At which strain along [0001] under uniaxial stress does WN (WC type) attain a mean nearest-neighbour distance of 2.1930 Å, to within 0.0010 Å? This was determined from PBEsol calculations performed with VASP 6.6.1. Calculations are available only at the following settings: 0, +1.5, +3 and +4.5 %.

At 0 %, the calculation gives 2.1847 Å.

It is known that stretching a crystal usually moves its atoms apart. As the value so far was too low, the search moved to +3 %, where the result was 2.2023 Å.

The straight line through the last two points meets the target at roughly +1.4 %. We therefore ran +1.5 %, the nearest available setting, and obtained 2.1929 Å.

The tolerance is thus satisfied, and the search terminates after three runs.

The table below summarizes all runs described above, in chronological order.

| strain (%) | mean nearest-neighbour distance (Å) |
|---|---|
| 0 | 2.1847 |
| 3 | 2.2023 |
| 1.5 | 2.1929 |